Matching a target effective electron mass within crystals that contain sodium

To find which of 10 crystals that contain sodium has an effective electron mass of 0.274 mₑ within 0.010 mₑ, candidates are calculated one at a time with PBE in GPAW.

For each candidate, the band gap is already known from earlier calculations:

```
candidate           band gap (eV)
Na2Sn2O3 (R-3m)              1.54
KNaTe2H2 (Pm)                2.17
CsNaGeF6 (F-43m)             5.55
Ba2NaLiSb2 (P-62m)           0.74
NaAgGeS3 (P2_1)              1.28
NaNbN2 (R-3m)                1.03
KNa2SbBr6 (P4/m)             0.78
KNaTaNbO6 (Pmm2)             1.88
NaZnP2HO7 (P-1)              4.47
NaLiBr2 (P4/mmm)             2.92
```

For crystals that contain sodium, earlier results suggest that the effective electron mass is mostly larger where the band gap is larger. The choice of candidates follows this trend.

1. Starting with NaLiBr2, the effective electron mass comes out at 0.313 mₑ.
2. That is too high, so a crystal with a smaller band gap comes next: KNaTe2H2, whose band gap is 2.17 eV. It gives 0.306 mₑ.
3. To bring the value down, a crystal with a smaller band gap is chosen: KNaTaNbO6, at 1.88 eV. It gives 0.425 mₑ.
4. Contrary to the rule of thumb, KNaTaNbO6 took the value further from the target. The band gap is evidently not the only factor, and the search goes on. Since the value is too high, the search turns to a smaller band gap, choosing Ba2NaLiSb2 (0.74 eV). It gives 0.272 mₑ.

That matches the target of 0.274 mₑ, and the search stops with this crystal.